### Selecting crystals that contain platinum by their density

Among 12 crystals that contain platinum, we searched for one with a density of 10.4 g/cm³ to within 0.3 g/cm³. Each candidate was calculated in turn with SevenNet-0 as implemented in SevenNet 0.13.0.

Each candidate is listed below with its known mean atomic mass.

```
candidate           mean atomic mass (u)
NiPt (R-3m)                          127
Ni2PdPt (Pmm2)                       105
Fe3Pt (Cu3Au type)                    91
Ni3PtSi2Ge2 (Pm)                      72
Mn2Ni3Pt3 (P4mm)                     109
Pt8Si7Ge (Cm)                        114
Fe3Co2Pt (P-3m1)                      80
NiCu3Pt2 (Cm)                        107
TaPtIrW (Pmm2)                       188
PdPt3 (Cu3Au type)                   173
MnFe2Ni2Pt3 (Cmmm)                   109
PtSb (NiAs type)                     158
```

In earlier results for crystals that contain platinum, crystals whose mean atomic mass is higher mostly have a higher density. We rely on this trend when selecting candidates.

1. Fe3Pt was calculated first and gave a density of 11.5 g/cm³.
2. To lower the result, the next candidate needed a lower mean atomic mass. Fe3Co2Pt, with 80 u, gave 10.8 g/cm³.
3. From the last two results, a linear estimate puts the target at a mean atomic mass of roughly 74 u. Among those left, Ni3PtSi2Ge2 is nearest with 72 u. It yielded 8.7 g/cm³.

The search ended without a match. Given the results so far and the rule that guided the search, the wanted crystal should have a mean atomic mass between 72 u and 80 u. None of the untried candidates falls within this interval. The closest result was that of Fe3Co2Pt, at 10.8 g/cm³.